This section describes a search for the biaxial strain in the (0001) plane that brings the strain normal to the plane of CrSe2 (P6_3/mmc) to 1.210 %, within a tolerance of 0.100 %. All runs used LDA in CP2K. The setting can take only the values -2, -1, +1 and +2 %, and no other values were available for the calculations.

At -1 %, the first calculation yields 0.613 %.

Our value is too low. We know that a crystal that is stretched in a plane usually gets thinner across it, so the next setting to try is -2 %, and it yields 1.231 %. This value is close enough to the target of 1.210 %, and no further runs are needed.